A target band gap among crystals that contain indium

Out of 9 crystals that contain indium, one is sought whose band gap equals 1.8 eV within 0.1 eV. The band gap is computed candidate by candidate with SCAN in GPAW. All calculations start from structures that had been relaxed with PBEsol. For each candidate the mean atomic mass is known in advance, as listed below.

| candidate | structure | mean atomic mass (u) |
|---|---|---|
| AlGa2InS6 | R3 | 47.4 |
| Al3InP4 | I-42m | 40.0 |
| Y2AlInN4 | P3m1 | 47.0 |
| Ga2In4As3P3 | Cm | 76.4 |
| GaIn3As4 | P-4m2 | 89.2 |
| VInO4 | Cmcm | 38.3 |
| InB3P4 | I-42m | 33.9 |
| AlInF6 | R-3 | 32.0 |
| GaInN2 | P3m1 | 53.1 |

Earlier results for crystals that contain indium show that the mean atomic mass and the band gap mostly move in opposite directions. This trend guides the choice of candidates. The calculation begins with GaIn3As4 and yields 0.0 eV. Since the result is too low, a candidate with a lower mean atomic mass is chosen. GaInN2 has a mean atomic mass of 53.1 u and gives 0.6 eV. The value falls short of the target, so the search moves to a lower mean atomic mass. The next candidate, Al3InP4, has 40.0 u. It yields 2.0 eV. The result is above the target. Moving to a higher mean atomic mass leads to Y2AlInN4, whose mean atomic mass is 47.0 u. The calculation gives 1.5 eV. The search ends without a match. The results so far and the rule that guided the search put the mean atomic mass of the wanted crystal between 40.0 u and 47.0 u. None of the untried candidates falls in that range. The closest result was that of Al3InP4, at 2.0 eV.